The aim is a volume per atom of 22.309 Å³ for PdTe (rock salt), with a tolerance of 0.040 Å³. The required biaxial strain in the (001) plane is located by a series of PET-OMat-S calculations in UPET 0.3.1. The settings considered here are restricted to 0, +0.5, +1 and +1.5 %.

The search is begun at 0 %, where 21.866 Å³ is found.

It is known that stretching a crystal usually gives it more volume. With the current value too low, the calculation was therefore repeated at +1 %, which yielded 22.210 Å³.

A straight line through the last two runs reaches the target at about +1.29 %. The nearest available setting, +1.5 %, gives 22.394 Å³.

The results for +1 % and +1.5 % lie on either side of 22.309 Å³, and no other settings are available between them. Since both miss the tolerance, the search is concluded without success. The closer result, 22.394 Å³, belongs to +1.5 %, and a linear estimate places the target near +1.27 %.